## OsO2 (rutile): finding the pressure that gives a chosen volume per atom

At what pressure does the volume per atom of OsO2 (rutile) reach 10.64 Å³, within 0.02 Å³? Calculations with PBEsol in VASP 6.6.1 answer this question. Calculations can be run only at the settings 0, 5, 10 and 15 GPa.

A first calculation at 10 GPa gives 10.32 Å³. The current value is too low. Since pressure lowers the volume per atom, the setting should move accordingly. The next run uses 0 GPa. Its value is 10.64 Å³. The tolerance is satisfied. The search therefore ends.